At which strain along [11-20] under uniaxial stress does the density of ScB2 (P6/mmm) come to 3.708 g/cm³, within 0.004 g/cm³? Calculations with PBEsol, carried out in VASP, are used to answer this. The settings for which runs can be made are limited to -1, 0, +1 and +2 %. Values between or beyond these cannot be calculated.

At -1 %, the first calculation yields 3.767 g/cm³.

The result so far is too high, and since stretching a crystal usually lowers its density, the setting 0 % is the appropriate next step. It gives 3.739 g/cm³.

A straight line through the last two runs reaches the target at about +1.1 %. The nearest available setting is +1 %, which gives 3.711 g/cm³.

This is within the tolerance, and the search ends here.

The following table records each of the runs described above, in the order in which they were made.

| strain (%) | density (g/cm³) |
|---|---|
| -1 | 3.767 |
| 0 | 3.739 |
| 1 | 3.711 |